A search of crystals of two elements for a given maximum zone-centre phonon frequency without LO shift

Which of the 9 crystals of two elements has a maximum zone-centre phonon frequency without LO shift of 84.78 cm⁻¹? A result within 9.00 cm⁻¹ is accepted, and the maximum zone-centre phonon frequency without LO shift is obtained for each candidate separately from PBE calculations in GPAW.

Earlier calculations give the volume per atom of the candidates, which is tabulated below.

```
candidate     structure  volume per atom (Å³)
BaTe          rock salt                44.332
NbGe2            I4/mmm                16.494
Fe2Ni      antifluorite                13.845
CuF            wurtzite                12.158
PtSn2          fluorite                23.345
LuAg2            I4/mmm                20.690
TaSe4            P4/mcc                23.208
NbMo               Cmmm                16.745
Li3Hg             Fm-3m                17.668
```

Among crystals of two elements, a larger volume per atom has mostly been found to go with a lower maximum zone-centre phonon frequency without LO shift. The choice of candidates is guided accordingly.

The first candidate is NbGe2, and its maximum zone-centre phonon frequency without LO shift is found to be 213.93 cm⁻¹.

As the result is too high, PtSn2 is taken next, its volume per atom of 23.345 Å³ being larger. The calculation gives 134.74 cm⁻¹.

This is too high, so a crystal with a larger volume per atom is taken next: BaTe, whose volume per atom is 44.332 Å³. It gives 88.45 cm⁻¹.

The crystal sought has thus been found, after three runs.